We search 15 hafnium-doped crystals that contain nitrogen for a maximum gap near the Fermi level of 1.17 eV, within 0.10 eV. The calculations use PBEsol in VASP. One candidate is done at a time. We start from known values. Earlier calculations give the following change in volume per atom for the candidates:

| candidate | crystal structure | defect | change in volume (%) |
|---|---|---|---|
| YScInN3 | P3m1 | Hf-doped, cell of 24 atoms | -1.9 |
| ScIn3N4 | Pm | Hf-doped, cell of 32 atoms | 0.8 |
| Sc3AlInN5 | Cm | Hf-doped, cell of 30 atoms | 0.2 |
| Si5GeN8 | I-4 | Hf-doped, cell of 28 atoms | 4.0 |
| ScInN2 | R-3m | Hf-doped, cell of 28 atoms | 0.5 |
| Y2ScInN4 | R-3m | Hf-doped, cell of 32 atoms | -0.3 |
| ScAl2GaN4 | Pm | Hf-doped, +3% biaxial strain in the (010) plane, cell of 32 atoms | 0.2 |
| ScAlGaN3 | P3m1 | Hf-doped, cell of 24 atoms | 0.4 |
| Sc2InN3 | Immm | Hf-doped, cell of 30 atoms | 0.2 |
| Si3N4 | I-43d | Hf-doped, cell of 28 atoms | 4.0 |
| Ge3N4 | I-43d | Hf-doped, cell of 28 atoms | 2.7 |
| Y3Sc2InN6 | P3m1 | Hf-doped, cell of 36 atoms | -0.1 |
| GaN | wurtzite | Hf-doped, cell of 36 atoms | 3.1 |
| YSc4InN6 | C2/m | Hf-doped, cell of 36 atoms | -0.1 |
| Zr3Ge3N8 | R3 | Hf-doped, cell of 28 atoms | -0.3 |

Earlier data on hafnium-doped crystals that contain nitrogen help here. Those with a larger change in volume per atom tend to have a larger maximum gap near the Fermi level. So the change in volume per atom points to the next candidate.

The first candidate is Hf-doped YScInN3. Its maximum gap near the Fermi level comes out at 0.96 eV.

The result is below the target. So the next pick is Hf-doped Y2ScInN4, with a larger change in volume per atom of -0.3 %. It gives 0.70 eV.

The result for Hf-doped Y2ScInN4 moved away from the target. This goes against the rule of thumb. So the change in volume per atom is not all that counts. The search goes on. Since the result is too low, the next candidate has a larger change in volume per atom. This is Hf-doped ScInN2, with 0.5 %. Its result: 1.80 eV.

The last result is too high. So a crystal with a smaller change in volume per atom is next: Hf-doped Y3Sc2InN6, with -0.1 %. It gives 0.34 eV.

The value falls short. The choice moves to a larger change in volume per atom: Hf-doped Sc3AlInN5, at 0.2 %. It gives 1.10 eV.

The tolerance is met, so this is the crystal we wanted.